This search covers 10 crystals of space group I-4 that contain selenium. The target is a band gap of 2.679 eV, within 0.080 eV, and each candidate gets its own LDA run in GPAW 26.7.0. Geometries were taken from an earlier relaxation with PBEsol. We already have the mean atomic mass for each crystal, listed below.

```
candidate    mean atomic mass (u)
CuAg2AsSe4                  83.76
CdCuAgSnSe4                 89.80
ZnAl2Se4                    62.18
AlGaAg2Se4                  78.54
Hg5Te4Se                   159.23
Cd5Te4Se                   115.14
HgAl2Se4                    81.49
LiSiBSe4                    51.67
Zn5Te4Se                    91.63
In2HgSe4                   106.59
```

We use a trend from earlier results for crystals of space group I-4 that contain selenium: where the mean atomic mass is higher, the band gap is mostly smaller. We start with CuAg2AsSe4, which gives 0.000 eV. This is too low, so we pick a crystal with a lower mean atomic mass: LiSiBSe4, at 51.67 u. It gives 2.651 eV. LiSiBSe4 gives 2.651 eV, close enough to 2.679 eV. Total: two runs.